The question was which of these 13 crystals of space group Cm that contain phosphorus has a maximum zone-centre phonon frequency without LO shift of 329.5 cm⁻¹, give or take 10.0 cm⁻¹. I ran the candidates one by one with PET-OMat-S in UPET.

From earlier calculations, the candidates have the following volumes per atom.

| candidate | volume per atom (Å³) |
|---|---|
| Al2GaP2N | 16.89 |
| Al3GaIn2P6 | 22.61 |
| Al8SbP7 | 21.86 |
| TaNb3AsP3 | 16.53 |
| Al5GaSb4P2 | 26.78 |
| Ga4Sb4As3P5 | 25.22 |
| Al5GaSbP5 | 22.20 |
| Al5In3Bi2Sb4P2 | 30.51 |
| Al2PN | 15.02 |
| Al2Ga3Sb3P2 | 25.99 |
| In4AsP3 | 27.22 |
| TaNb2AsP2 | 16.63 |
| In4SbP3 | 28.76 |

Among crystals of space group Cm that contain phosphorus, a larger volume per atom mostly goes with a lower maximum zone-centre phonon frequency without LO shift. That guides the choice here.

Al2PN came first, with a result of 664.7 cm⁻¹. That is too high, so I picked a crystal with a larger volume per atom: Al5In3Bi2Sb4P2, at 30.51 Å³. It gave 333.9 cm⁻¹. That matches 329.5 cm⁻¹ within the tolerance. This is the one. It took two runs.